We looked for the pressure that brings the density of CaZn2Sb2 (P-3m1) to 5.59 g/cm³, with a tolerance of 0.01 g/cm³, using r2SCAN in VASP. The calculations could be done at 0, 0.5, 1, 1.5 and 2 GPa only.

We started at 1.5 GPa and got 5.54 g/cm³. So far the value is too low. We know that pressure raises the density, so the next step was 2 GPa, which gave 5.59 g/cm³. That is within the tolerance, so the search stops here.